Question: which pressure gives Mg2ZnCdO4 (P3m1) a lattice parameter a of 3.23 Å, to within 0.01 Å? Runs with the unnamed code at the LDA level settle it. The possible settings are 0, 1.5, 3 and 6 GPa, and no others.

First result: 3.28 Å, at 0 GPa. With the value too high and given that pressure usually shortens the lattice parameters, the search continues at 1.5 GPa: 3.26 Å. A straight line through the last two runs reaches the target near 3.7 GPa. The nearest available setting, 3 GPa, gives 3.25 Å. A linear estimate from the last two runs puts the target at about 6.0 GPa, so we run the closest setting, 6 GPa, and get 3.23 Å. The target, 3.23 Å, is met within tolerance, and the search ends.